Our goal is a minimum direct gap of 3.48 eV, within 0.05 eV, among 8 crystals of space group P4_12_12. We run PBE in GPAW 26.7.0 on one candidate at a time. Structure relaxation was done beforehand, using PBEsol.

We already know the mean atomic mass of all candidates. Here it is:

| candidate | mean atomic mass (u) |
|---|---|
| LiAlO2 | 16.5 |
| LiScO2 | 21.0 |
| SnF2 | 52.2 |
| CO2 | 14.7 |
| LiGaO2 | 27.2 |
| PbF2 | 81.7 |
| TeO2 | 53.2 |
| GeO2 | 34.9 |

Within crystals of space group P4_12_12, earlier results link the two properties. Crystals with a higher mean atomic mass mostly have a smaller minimum direct gap, and we pick the next candidate with this in mind.

The search begins with LiAlO2. Its minimum direct gap is 4.79 eV.

That is too high, so we move to a crystal with a higher mean atomic mass: GeO2, at 34.9 u. It gives 3.48 eV.

This is the one we were looking for, found after two runs.